# Which of the crystals that contain arsenic has the density we want

You wanted to know which of the 15 crystals that contain arsenic has a density of 7.0 g/cm³, within 0.1 g/cm³. Since the density has to be calculated for one candidate at a time, I ran them one after another with r2SCAN in the unnamed code.

For every candidate the mean atomic mass was already available, as the table below shows.

| candidate | structure | mean atomic mass (u) |
|---|---|---|
| LaLuAs2 | P4/mmm | 116 |
| Ga4SbAs3 | P-4m2 | 78 |
| Al4AsN3 | P-43m | 28 |
| As3S | Cu3Au type | 64 |
| GaAs | zinc blende | 72 |
| B4AsN3 | Cm | 20 |
| TaAs | I4_1md | 128 |
| Ga4AsN3 | Pm | 49 |
| B4AsN3 | P-43m | 20 |
| Ga3BAs4 | P-43m | 65 |
| Ga4AsP3 | I-42m | 56 |
| In3As | Cu3Au type | 105 |
| NbAs | zinc blende | 84 |
| As2Se | P6/mmm | 76 |
| BaMgAsF | P4/nmm | 64 |

In earlier results for crystals that contain arsenic, the ones with a higher mean atomic mass mostly have a higher density too, so I picked candidates with that in mind.

I started with As2Se, whose density came out at 6.2 g/cm³. That is too low, so next I took a crystal with a higher mean atomic mass: NbAs, whose mean atomic mass is 84 u. It gave 5.8 g/cm³. Contrary to the rule of thumb, NbAs took the value further from the target, which shows that the mean atomic mass does not decide everything. The search went on nonetheless. Since the result was below the target, I moved to In3As, with a higher mean atomic mass of 105 u, and got 7.0 g/cm³. That matches 7.0 g/cm³, so this crystal is the one the search was after.